The target is a formation energy of -1.7232 eV/atom, within 0.0700 eV/atom, among 10 crystals that contain nitrogen. The formation energy is obtained for one candidate at a time from rev-vdW-DF2 calculations in CP2K 2026.2.

The volume per atom of each candidate is known from earlier calculations and is listed below.

| candidate | volume per atom (Å³) |
|---|---|
| ScN (WC type) | 11.67 |
| Al2B2SbN3 (P-6m2) | 14.32 |
| YAlGaN3 (P2_1) | 13.05 |
| InN (rock salt) | 13.13 |
| Zr2SiN3 (P-3m1) | 10.65 |
| ZrNb2N3 (P-3m1) | 11.25 |
| ScAlN2 (R-3m) | 9.90 |
| Mo2N (R-3m) | 12.11 |
| ScInN2 (P3m1) | 15.22 |
| In2B2SbN3 (Cm) | 16.04 |

For crystals that contain nitrogen, earlier results indicate that the formation energy is mostly higher where the volume per atom is larger. The choice of the next candidate follows this.

1. A first calculation for In2B2SbN3 yields 0.0824 eV/atom.
2. Since the value is too high, a candidate with a smaller volume per atom follows, namely InN with 13.13 Å³. The calculation gives 0.1534 eV/atom.
3. For InN, the result deviates further from the target, which the rule of thumb does not predict. Factors other than the volume per atom evidently contribute, and the search continues. Since the value is too high, a candidate with a smaller volume per atom follows, namely ScAlN2 with 9.90 Å³. The calculation gives -1.7599 eV/atom.

The result matches the target of -1.7232 eV/atom, so this is the crystal that was looked for.